For GaTe (R3m), we search for the number of layers that brings the band gap to 0.818 eV, allowing a deviation of 0.060 eV. All runs use r2SCAN+D3(BJ) in GPAW 26.7.0. The atomic positions and cell shapes come from an earlier relaxation with PBE+D3(BJ). Only the following settings are available for runs: 1, 2, 3 and 4 layers.

Starting at 1 layer, we find 1.838 eV.

The result at the extreme setting exceeds the target, which leaves settings on a single side. Of these, 3 layers is the next to run, and it returns 0.847 eV. That is within the tolerance, and the search is complete.